This search covers 9 tungsten-doped crystals that contain nitrogen. The goal is a change in volume per atom of −0.65 %, within 0.04 %. Each candidate is calculated in turn with SevenNet-0 in SevenNet 0.13.0.

Each candidate has a known distance to the site's neighbours from previous calculations. The table shows these values.

```
candidate  crystal structure                     defect  mean distance to neighbours (Å)
V2CN                  P4/mmm  W-doped, cell of 32 atoms                            2.112
Nb3CN2                 P-6m2  W-doped, cell of 24 atoms                            2.235
TiNbCN                  P3m1  W-doped, cell of 36 atoms                            2.177
HfTi4N5                 R-3m  W-doped, cell of 40 atoms                            2.179
Nb2Cr2CN                P4mm  W-doped, cell of 24 atoms                            2.187
TaNbCN                  Amm2  W-doped, cell of 24 atoms                            2.288
TaNbN2                 P-6m2  W-doped, cell of 32 atoms                            2.254
Zr2Hf2N3                 R3m  W-doped, cell of 28 atoms                            2.241
TaMoN2                 P-3m1  W-doped, cell of 36 atoms                            2.231
```

The choice of candidate relies on earlier results for tungsten-doped crystals that contain nitrogen. In those results, the change in volume per atom is mostly smaller where the distance to the site's neighbours is larger.

For W-doped TaMoN2, the first candidate, the change in volume per atom is −0.02 %. The result is above the target. The next candidate should have a larger distance to the site's neighbours. That is W-doped TaNbCN, at 2.288 Å, which gives −0.63 %. The result is within the tolerance of the target. This crystal is the answer, found after two runs.